Which share of In replaced by Al gives Ga3InSeS3 (P3m1) a volume per atom of 22.9 Å³, within 0.1 Å³? Each run is a PBE+D3(BJ) calculation in GPAW 26.7.0. Only the settings 0, 33.3, 66.7 and 100 % are open for runs.

The first run, at 33.3 %, gives 23.3 Å³.

The value is above the target, and the direction is not yet known. Second run at 0 % gives 23.6 Å³.

From a linear estimate, the target lies at about 78 %. Running the nearest setting, 66.7 %: 22.9 Å³.

That lies close enough to the target of 22.9 Å³, and the search stops here after three runs.

Each run from the text above is listed below in the sequence in which it was done.

```
share replaced (%)	volume per atom (Å³)
33.3	23.3
0	23.6
66.7	22.9
```